We want to find the pressure that brings the mean nearest-neighbour distance of AlCu2Ag (R-3m) to 2.5120 Å, with a tolerance of 0.0040 Å, using optB88-vdW calculations in SIESTA 5.4.2. Runs are available only at 0, 4, 8 and 16 GPa, and no intermediate settings may be used.

Our first run is made at 16 GPa, and it gives 2.4763 Å. At this stage the value is too low. It is known that pressure usually brings the atoms closer together, and so the setting 4 GPa should bring the value closer to the target. The run gives 2.5344 Å. From a linear estimate through the last two runs, the target should lie near 8.6 GPa. The closest setting on offer is 8 GPa, which gives 2.5127 Å. Since this is close enough to the target of 2.5120 Å, no further runs are needed.